Search among films that contain sulfur for a target ionisation energy

The aim is to find, among 10 films that contain sulfur, one with an ionisation energy of 5.0 eV, within 0.1 eV. Candidates are calculated one by one with HSEsol in VASP 6.6.1. Before these calculations, all structures were relaxed with PBEsol.

Candidates and their band gap, from prior calculations:

```
candidate           crystal structure                     film  band gap (eV)
AlPS4(100)                        I-4                    5.5 Å          4.032
ZnS(110)                            –   10 Å, S at the surface          3.575
Ca6Pb4S5F10(11-20)                  –  10 Å, Pb at the surface          3.067
Ge2SeS(010)                        Cm                    5.8 Å          0.906
Pb2SeS(110)                    P4/mmm                    9.0 Å          1.054
LuCuS2(11-20)                    P3m1                    7.6 Å          2.741
YCuSO(11-20)                      R3m                    5.7 Å          2.485
LiCuS2(100)                      Pnnm                   11.7 Å          1.113
Ge5Te2Se2S(010)                    Cm                    4.0 Å          1.940
ScInSeS(11-20)                      –   7 Å, Se at the surface          1.693
```

In earlier results for films that contain sulfur, the ionisation energy is mostly higher when the band gap is larger. This is used to choose the next candidate.

The first candidate is LiCuS2(100), with a calculated ionisation energy of 6.4 eV. The result exceeds the target. Next is a crystal with a smaller band gap, Ge2SeS(010) (0.906 eV), which gives 5.0 eV. The target value 5.0 eV is met by this crystal, and the search stops.